Finding the biaxial strain in the (0001) plane at which Mg2ZnO3 (P-3m1) reaches a target minimum direct gap

Finding the biaxial strain in the (0001) plane at which the minimum direct gap of Mg2ZnO3 (P-3m1) is 5.338 eV, within 0.010 eV, took several G0W0@PBE calculations in ABINIT, which I describe below. I should add that the structures used here had already been relaxed with PBEsol. Runs are possible only at -2.4, -1.6, -0.8 and 0 %, so that is the set of settings to choose from.

The first run, at -0.8 %, gave 5.229 eV. It was too low, and without a second point I had no idea which way to go, so I ran -2.4 % as well, giving 5.365 eV. Because the target falls between the values at -2.4 % and -0.8 %, the obvious next setting was -1.6 %, which gave 5.297 eV. The search ended without a match. The target of 5.338 eV lies between the results for the neighbouring settings -2.4 % and -1.6 %, but neither comes within the tolerance. -2.4 % is the closer one, giving 5.365 eV. Interpolating linearly between the two, the target would be reached at about -2.08 %.